# Matching a prescribed minimum direct gap within a set of crystals of space group P2_1/c

Among 11 crystals of space group P2_1/c, we search for one with a minimum direct gap of 1.202 eV within 0.080 eV. Candidates are computed one by one using r2SCAN+D3(BJ) in VASP.

The mean atomic mass of each candidate is already known and listed below.

```
candidate	mean atomic mass (u)
SiS2	31
ZnH10C10I4N2	27
InBr3	89
H3C4S	10
SbTeI	125
AuCl3	76
As2S3	49
Te3Cl2	91
H3SeC4	16
C5F4	15
AuTeI	150
```

For crystals of space group P2_1/c, earlier results show that a higher mean atomic mass mostly goes with a smaller minimum direct gap. This trend guides the choice of the next candidate.

First in line is Te3Cl2, with a minimum direct gap of 1.585 eV. Next is SbTeI, whose mean atomic mass of 125 u is higher. Its result is 1.173 eV. Matching the target of 1.202 eV, this crystal is the one sought, found after two runs.